**Identifying a crystal with a target Debye temperature among crystals of three elements**

The task was to identify which of 10 crystals of three elements has a Debye temperature of 689 K within 20 K. The Debye temperature was computed successively for individual candidates with SevenNet-0 in SevenNet. The candidates and their previously known mean atomic mass are as follows.

| candidate | structure | mean atomic mass (u) |
|---|---|---|
| TiCo2Sn | Heusler | 71.1 |
| VGeO4 | Cmmm | 31.3 |
| YGaN2 | R-3m | 46.7 |
| SnSiO4 | F-43m | 35.1 |
| ZnCdO2 | P3m1 | 52.4 |
| Al4BAs5 | Imm2 | 49.3 |
| YSc4N5 | Immm | 33.9 |
| YNbO4 | P-1 | 41.0 |
| VCrB2 | Cm | 31.1 |
| Ge3Se4O2 | P1 | 62.9 |

For crystals of three elements, earlier results indicate that the Debye temperature is mostly lower where the mean atomic mass is higher. The search made use of this relation.

We began with VGeO4, for which the Debye temperature is 603 K. With the value below the target, the search moved to VCrB2, a crystal with a lower mean atomic mass (31.1 u), which gives 674 K. With the tolerance met, this crystal is identified as the one sought.